The aim is to find the share of Zr replaced by V at which ZrWSi (P-62m) attains a mean nearest-neighbour distance of 2.5297 Å, to within 0.0050 Å. Calculations with PET-OMat-S in UPET provide the answer. We restrict the runs to 0, 33.3, 66.7 and 100 %, and no intermediate settings are computed.

We begin at 33.3 % and obtain 2.5825 Å. The value lies above the target. One run alone does not reveal the direction, so we try 66.7 % next and obtain 2.5300 Å. At 66.7 % the calculation yields 2.5300 Å, close enough to 2.5297 Å, so two runs suffice.